## Finding the pressure that gives LiNiO2 (R-3m) a chosen mean nearest-neighbour distance

Which pressure gives LiNiO2 (R-3m) a mean nearest-neighbour distance of 1.963 Å, within 0.001 Å? We answer this with r2SCAN calculations in VASP 6.6.1. Runs are available at 0, 2, 4 and 8 GPa and at no other setting, so the answer must be one of these.

We begin at 2 GPa, which gives 1.982 Å. So far the result is too high. We know that pressure usually brings the atoms closer together. This points us to 4 GPa, and the run there gives 1.976 Å. We fit a straight line to the last two runs and read off about 8.3 GPa. The run at 8 GPa, nearest to that, gives 1.963 Å. This is within the tolerance, so the search stops here.